## Screening films that contain nitrogen for a target ionisation energy

This section searches 11 films that contain nitrogen for an ionisation energy of 5.462 eV, with a tolerance of 0.100 eV. The ionisation energy is calculated for each candidate in turn, with r2SCAN in the unnamed plane-wave code. Earlier calculations give the band gap of each candidate, as listed below.

```json
[
  {"candidate": "Y3In2N5(11-20)", "crystal structure": "R-3m", "film": "6.9 Å", "band gap (eV)": 0.84},
  {"candidate": "AlBN2(11-20)", "crystal structure": "P3m1", "film": "4.3 Å", "band gap (eV)": 2.08},
  {"candidate": "Ba2ZnAsN(010)", "crystal structure": "P2_1/m", "film": "6.2 Å", "band gap (eV)": 0.48},
  {"candidate": "YSc4N5(100)", "crystal structure": "C2/m", "film": "9.4 Å", "band gap (eV)": 0.90},
  {"candidate": "CdCN2(11-20)", "crystal structure": "R-3m", "film": "8.8 Å", "band gap (eV)": 2.53},
  {"candidate": "AlGaAsN(11-20)", "crystal structure": "P3m1", "film": "10.8 Å", "band gap (eV)": 0.21},
  {"candidate": "SiGeN2O(100)", "crystal structure": "P2_1", "film": "14.3 Å", "band gap (eV)": 3.61},
  {"candidate": "ScGaN2(10-10)", "crystal structure": "R-3m", "film": "4.5 Å", "band gap (eV)": 0.23},
  {"candidate": "MgGeN2(11-20)", "crystal structure": "P3m1", "film": "16.0 Å", "band gap (eV)": 0.96},
  {"candidate": "In6PN5(10-10)", "crystal structure": "P31m", "film": "16.4 Å", "band gap (eV)": 0.46},
  {"candidate": "Sc3GaN4(100)", "crystal structure": "I4/mmm", "film": "9.0 Å", "band gap (eV)": 1.28}
]
```

Earlier results for films that contain nitrogen show that those with a larger band gap mostly have a higher ionisation energy. This guides the choice of the next candidate. The search starts with SiGeN2O(100), whose ionisation energy comes out as 6.995 eV. Since the value is too high, the search turns to a smaller band gap, choosing AlBN2(11-20) (2.08 eV). It gives 5.040 eV. By a linear estimate from the last two results, the target lies near a band gap of 2.41 eV. The closest remaining candidate is CdCN2(11-20) (2.53 eV), which gives 5.099 eV. The search ended without a match. Judging by the results so far and the rule that guided the search, the wanted crystal should have a band gap between 2.53 eV and 3.61 eV, but none of the untried candidates falls in that range. The closest result was that of CdCN2(11-20), at 5.099 eV.